The strain along [100] under uniaxial stress at which the band gap of Ba3SrSn4O12 (Pmm2) reaches 1.252 eV, within 0.010 eV, was determined from PBEsol calculations performed with VASP. Only the settings -2.4, -1.2, 0 and +2.4 % could be sampled in the calculations.

At -1.2 %, a value of 1.229 eV was obtained.

The value was too low. To establish the direction of the change, a further run was carried out at +2.4 %, which gave 1.039 eV.

The result moved away from the target. A run at -2.4 %, on the other side, gave 1.259 eV.

This is within the tolerance, and the search was therefore ended.